I looked for a shear modulus of 29.96 GPa, within 2.00 GPa, among 10 crystals of four elements. Each candidate was calculated in turn, using MACE-MPA-0+D3(BJ) in MACE. Here is the mean nearest-neighbour distance of each candidate from earlier calculations.

```
candidate   structure  mean nearest-neighbour distance (Å)
AlGaCu2O4        Pnnm                                 1.88
MgCdSeS           R3m                                 2.50
NbCu3Te3Se        R3m                                 2.50
NbAu3Te3Se        R3m                                 2.60
AlGaCu2O4        C2/m                                 1.89
HfSiGe2O8        Cmmm                                 1.87
GaB3PN3          Pmm2                                 1.54
Sc2ZnSnO6       P-6m2                                 2.02
KGdTeSe           R3m                                 3.06
KLaC2O6            Cm                                 1.55
```

The choice follows a trend seen for crystals of four elements: where the mean nearest-neighbour distance is larger, the shear modulus is mostly lower. The first candidate was NbCu3Te3Se. Its shear modulus came out at 23.29 GPa. The result was below the target. So I went to a smaller mean nearest-neighbour distance and chose Sc2ZnSnO6 (2.02 Å). That gave 29.40 GPa. This one fits, so I stopped here.